# Screening films that contain tin for a given surface energy

The aim is to find, among 15 films that contain tin, a crystal whose surface energy is 1.552 J/m² to within 0.070 J/m². The surface energy was computed with LDA in CP2K, one candidate at a time.

From earlier calculations, the mean nearest-neighbour distance of each candidate is known. We list these values here.

| candidate | crystal structure | film | mean nearest-neighbour distance (Å) |
|---|---|---|---|
| CdSnTe2(11-20) | R-3m | 8.7 Å | 2.85 |
| SnPb4Se5(010) | R-3m | 8.6 Å | 2.79 |
| SnPbTeSe(11-20) | R3m | 6.6 Å | 2.76 |
| ZrNiSn(110) | half-Heusler | 8.6 Å | 2.49 |
| Sn2SeS(100) | Pmn2_1 | 4.1 Å | 2.64 |
| TiSnS4(110) | Imma | 7.5 Å | 2.36 |
| SnSiO4(010) | Cmmm | 12.9 Å | 1.83 |
| Ni3Sn2Bi2(001) | C2/m | 10.4 Å | 2.54 |
| SnC(11-20) | R-3m | 7.1 Å | 1.79 |
| Ag3Sn(100) | Pmmn | 9.6 Å | 2.88 |
| NiSn(110) | Pnma | 9.6 Å | 2.46 |
| Ni3Sn2Sb2(001) | C2/m | 5.1 Å | 2.48 |
| Cu2AgSn(11-20) | P-6m2 | 4.1 Å | 2.47 |
| SnPbTeS(11-20) | R3m | 8.6 Å | 2.73 |
| Si5SnC6(10-10) | P31m | 9.5 Å | 1.83 |

Among films that contain tin, a larger mean nearest-neighbour distance mostly goes with a lower surface energy, according to earlier results. This guides which candidate to try next.

The search begins with SnPbTeSe(11-20). Its surface energy is 0.513 J/m². This is below the target, so we turned to TiSnS4(110), whose mean nearest-neighbour distance of 2.36 Å is smaller. Its result is 0.477 J/m². For TiSnS4(110), the value moved away from the target instead of toward it. Clearly the mean nearest-neighbour distance is not the only factor, but the search goes on. Since the result is too low, we moved to a smaller mean nearest-neighbour distance and calculated SnSiO4(010) (1.83 Å), obtaining 1.488 J/m². The search is complete: this is the crystal being looked for.